Calculations with PBEsol in VASP 6.6.1, one candidate at a time, are used to find which of 12 crystals of space group P-6m2 has a maximum zone-centre phonon frequency without LO shift of 363.5 cm⁻¹, allowing 20.0 cm⁻¹.

For every candidate, the bulk modulus is known from previous calculations, as the following table shows.

\begin{tabular}{lr}
\hline
candidate & bulk modulus (GPa) \\
\hline
AlGaIn2S6 & 82.81 \\
ZrHf5 & 111.20 \\
Mg5HgO6 & 117.60 \\
Ni7Si4 & 207.20 \\
Ni2SeS & 147.05 \\
Zr2TaNbN4 & 304.30 \\
Nb2VCN2 & 317.66 \\
YNbSN2 & 160.59 \\
BaSrO2 & 82.67 \\
Zr2HfNbN4 & 286.39 \\
K2ZnCdSb2 & 25.13 \\
Y4As2S3 & 69.13 \\
\hline
\end{tabular}

For crystals of space group P-6m2, previous calculations show that those with a higher bulk modulus usually also have a higher maximum zone-centre phonon frequency without LO shift, and the search makes use of this trend. The calculation begins with AlGaIn2S6 and returns 443.2 cm⁻¹. The value lies above the target. A lower bulk modulus is needed, and K2ZnCdSb2, with 25.13 GPa, gives 176.9 cm⁻¹. Following a straight line through the last two points leads to a bulk modulus of about 65.55 GPa. The best match left is Y4As2S3, with 69.13 GPa, and the calculation returns 368.2 cm⁻¹. That falls inside the tolerance, so this is the crystal the search set out to find.